Which of 15 crystals of four elements has a band gap of 3.24 eV, within 0.20 eV? The band gap is calculated with PBEsol in FLEUR, one candidate at a time. The structures were not relaxed with the method used here but were obtained earlier with LDA.

The following table gives the known mean atomic mass of every candidate.

| candidate | structure | mean atomic mass (u) |
|---|---|---|
| CoNiSiSn | P4mm | 66.1 |
| LaYAl2O6 | R32 | 37.8 |
| La2ZnAg4Pb | R-3m | 122.7 |
| Ba2HfTiO6 | P4mm | 59.7 |
| GaInSbAs | R3m | 95.3 |
| Ba2HfNbO6 | P4/mmm | 64.2 |
| MgZnCd2Te4 | I-4 | 103.1 |
| Li2Zn2AsP | P-4m2 | 41.8 |
| La2TiBiO6 | P4/mmm | 63.1 |
| Ba2HfPbO6 | P4/mmm | 75.6 |
| BaZr2PbO6 | P4/mmm | 62.3 |
| Au2HgSiTe4 | I-42m | 141.6 |
| ZnIn2AgPt4 | P4/mmm | 147.9 |
| Cs2KYF6 | Fm-3m | 50.8 |
| LaYSc2O6 | P-3m1 | 41.4 |

For crystals of four elements, earlier results suggest that a higher mean atomic mass usually comes with a smaller band gap, so the choice follows that trend.

The first candidate is Ba2HfTiO6. Its band gap comes out as 2.54 eV.

This is too low, so a crystal with a lower mean atomic mass is taken next: Li2Zn2AsP, with 41.8 u. It gives 0.76 eV.

The result for Li2Zn2AsP moved away from the target, contrary to the rule of thumb. The mean atomic mass is therefore not all that determines the result. The search continues. Since the value falls short of the target, we turn to a crystal with a lower mean atomic mass, LaYAl2O6 (37.8 u). Its result is 4.51 eV.

The last value is too high. Choosing a higher mean atomic mass leads to LaYSc2O6, with a mean atomic mass of 41.4 u, which gives 3.30 eV.

This crystal is the one sought, and the search ends.